One of 13 crystals of space group P-3m1 is wanted whose maximum zone-centre phonon frequency without LO shift is 601 cm⁻¹ within 20 cm⁻¹. The maximum zone-centre phonon frequency without LO shift comes from PBEsol runs in VASP, one crystal per run. For all candidates, the mean atomic mass is known in advance:

| candidate | mean atomic mass (u) |
|---|---|
| Na2AgI3 | 89.09 |
| Hg3SeS2 | 124.14 |
| MgAl2AgAu2 | 96.68 |
| Si3C | 24.07 |
| SrAg2Te2 | 111.71 |
| CuPdSb2 | 103.37 |
| Hf3C2N | 95.58 |
| CdPb2Te3 | 151.60 |
| Cs3As2Cl9 | 61.97 |
| Ga2InN3 | 49.38 |
| CdPb2Te2S | 135.68 |
| SrZn2As2 | 73.64 |
| AlMoN2 | 37.74 |

Earlier results for crystals of space group P-3m1 show that those with a higher mean atomic mass mostly have a lower maximum zone-centre phonon frequency without LO shift. This guides the choice of candidates.

The first candidate is CdPb2Te2S, with a maximum zone-centre phonon frequency without LO shift of 186 cm⁻¹. The value falls short of the target, so the next candidate has a lower mean atomic mass. SrZn2As2, at 73.64 u, gives 197 cm⁻¹. The result is below the target. We move to a lower mean atomic mass and take Si3C (24.07 u), which gives 734 cm⁻¹. A straight line through the last two results gives a target mean atomic mass of about 36.35 u. AlMoN2, at 37.74 u, is the closest one left and yields 721 cm⁻¹. Since that is too high, Cs3As2Cl9, with a higher mean atomic mass of 61.97 u, is next. Result: 318 cm⁻¹. Linear estimate: mean atomic mass ≈ 44.95 u. Closest remaining candidate: Ga2InN3, at 49.38 u. Result: 597 cm⁻¹. The crystal fits the target 601 cm⁻¹. The search is finished.